Here we search for the pressure at which the minimum direct gap of Na3CuI4 (R-3m) equals 1.785 eV to within 0.010 eV, using PBEsol in FLEUR. We took structures that had already been relaxed with PBE. Calculations are only available at the following settings: 0, 0.5, 1, 1.5 and 2 GPa.

To begin with, we calculate at 0 GPa and get 1.652 eV. A first run at the outermost setting gave a value that was too low. The only way to go from there is toward the other end, so we tried 1 GPa next and got 1.783 eV. This meets the target of 1.785 eV within the tolerance, so no further runs are needed.